Finding the biaxial strain in the (001) plane at which ZnHgS2 (Cm) reaches a target mean nearest-neighbour distance

Task: find the biaxial strain in the (001) plane that gave ZnHgS2 (Cm) a mean nearest-neighbour distance of 2.427 Å, to within 0.001 Å. The calculations were done with PBE in VASP 6.6.1. Calculations were limited to the settings -0.8, 0, +0.8 and +1.6 %.

We began at 0 % and obtained 2.415 Å. At this stage the value was too low. It is known that stretching a crystal usually moves its atoms apart. The search therefore continued with +0.8 %, and the result was 2.421 Å.

Drawing a straight line through the last two results, we estimated the target at about +1.60 %. We ran at +1.6 %, the nearest available setting, and obtained 2.427 Å. The result was close enough to 2.427 Å, within the tolerance, and the search stopped here.

The following table summarises the runs in the order in which they were done.

```json
[
  {"strain (%)": 0, "mean nearest-neighbour distance (Å)": 2.415},
  {"strain (%)": 0.8, "mean nearest-neighbour distance (Å)": 2.421},
  {"strain (%)": 1.6, "mean nearest-neighbour distance (Å)": 2.427}
]
```